## Searching crystals that contain sulfur for a chosen volume per atom

Which of 10 crystals that contain sulfur has a volume per atom of 27.8 Å³, within 0.3 Å³? To find out, we calculate the volume per atom with vdW-DF-C09 in SIESTA, one candidate at a time. The mean atomic mass of every candidate is already known:

| candidate | structure | mean atomic mass (u) |
|---|---|---|
| Ga2Cu2SeS3 | C2 | 55.2 |
| TiS | NiAs type | 40.0 |
| Ge5Te4S | I4/mmm | 90.6 |
| Sn2SeS | Pmm2 | 87.1 |
| MgTiS3 | P4mm | 33.7 |
| Hg2SeS | P3m1 | 128.1 |
| MoSeS | P3m1 | 69.0 |
| GeBiSbS4 | I-4m2 | 75.9 |
| ZnSnS2 | P4/mmm | 62.1 |
| SnS | Cmcm | 75.4 |

Previous results give us a rule of thumb for crystals that contain sulfur. When their mean atomic mass is higher, their volume per atom is mostly larger too, and this guides the choice.

1. The search begins with ZnSnS2, giving 20.2 Å³.
2. That falls short of the target, which points to a higher mean atomic mass. The choice is Hg2SeS, with a mean atomic mass of 128.1 u, and it comes out at 28.0 Å³.

That matches the target of 27.8 Å³, so this crystal is the one the search was after.